**Matching a wanted effective electron mass across crystals that contain aluminium**

Which of 9 crystals that contain aluminium has an effective electron mass of 0.53 mₑ, within 0.02 mₑ? We calculate the effective electron mass for one candidate at a time, with r2SCAN in the unnamed plane-wave code.

Earlier work gives us the band gap for all candidates. The table collects them.

```
candidate	band gap (eV)
SrAl2Ge2O8 (P-3)	4.6
AlGa5N6 (P3m1)	2.6
AlIn4Sb5 (Cm)	0.4
AlGaIn2S6 (P-6m2)	0.8
AlGa2Ag3O6 (C2/m)	1.4
AlGaIn2Se4S2 (P1)	0.5
Al2MoO6 (P4_2/mnm)	1.2
Al7Sb2As4P (R3m)	0.9
La3LuAl4O12 (Im-3m)	3.9
```

For crystals that contain aluminium, earlier results link the two properties: when the band gap is larger, the effective electron mass is mostly larger. We choose candidates with this in mind.

Candidate one is AlGaIn2Se4S2. The calculation gives 0.07 mₑ.

Below the target. Next comes AlGa5N6, with a larger band gap of 2.6 eV. It gives 0.21 mₑ.

Too low. La3LuAl4O12 has a larger band gap, 3.9 eV. Its result is 0.54 mₑ.

This crystal meets the target. No further calculation is needed.